Calculations with rigid-ion Morse in LAMMPS 22 Jul 2025 were used to determine at which biaxial strain in the (0001) plane the mean nearest-neighbour distance of MgZnO2 (P3m1) came to 1.9784 Å, within 0.0006 Å. Runs could be performed only at -0.8, 0, +0.8 and +1.6 %.

The first value obtained, at +0.8 %, was 1.9751 Å. The result up to this point had been too low. As stretching a crystal usually moves its atoms apart, +1.6 % lay on the side that should correct this, and it gave 1.9787 Å. This met the target within the tolerance, which concluded the search. Interpolation between the runs put the setting for exactly 1.9784 Å at about +1.533 %.